Y2O3 (P-3m1): setting the minimum direct gap by shear strain between [0001] and [11-20]

For Y2O3 (P-3m1), the question is which shear strain between [0001] and [11-20] gives a minimum direct gap of 5.08 eV, to within 0.01 eV. It is answered with r2SCAN calculations in the unnamed plane-wave code. Only the following settings can be calculated: 0, +1.8, +3.6 and +5.4 %.

The search starts at 0 %, which gives 5.20 eV. Too high at the first, end-of-range setting. That leaves settings on one side only. The next, +1.8 %, gives 5.19 eV.

That moved towards the target but fell short. Going further, to +3.6 %, gives 5.14 eV. Drawing a straight line through the last two results gives about +5.8 %, so the next run is at +5.4 %, the nearest setting. It gives 5.08 eV. That meets the target of 5.08 eV within the tolerance, and the search stops after four runs.

Table of runs, in order of execution:

| strain (%) | minimum direct gap (eV) |
|---|---|
| 0 | 5.20 |
| 1.8 | 5.19 |
| 3.6 | 5.14 |
| 5.4 | 5.08 |